Which of 9 films that contain tin had a work function of 4.80 eV, within 0.02 eV? To find out, we calculated the work function of one candidate at a time, using PBEsol in Quantum ESPRESSO. For each candidate, the mean nearest-neighbour distance was available from earlier calculations, and we gathered these values into the table below.

```
candidate,crystal structure,film,mean nearest-neighbour distance (Å)
CrSn2(0001),P6_422,7.4 Å,2.83
Ni2CuSn(010),Ama2,9.2 Å,2.48
Nb2CoCuSn2(11-20),P3m1,8.7 Å,2.52
SnPb(11-20),R-3m,10.2 Å,3.20
CuAuSn2(010),Imm2,10.5 Å,2.63
CdCu2SnO4(010),C2/m,8.1 Å,1.90
MnNi2Sn(110),Heusler,6.3 Å,2.51
CuAgAuSn(11-20),P3m1,8.4 Å,2.57
SiSn(11-20),NiAs type,3.8 Å,2.73
```

Our choice was guided by earlier results for films that contain tin. In those, a larger mean nearest-neighbour distance had mostly come with a smaller work function. We began with Ni2CuSn(010) and obtained a work function of 4.61 eV. The last value was too low, so we looked for a smaller mean nearest-neighbour distance. With 1.90 Å, CdCu2SnO4(010) fit, and it gave 4.79 eV. Since this matched the target of 4.80 eV closely enough, we had found the crystal we wanted.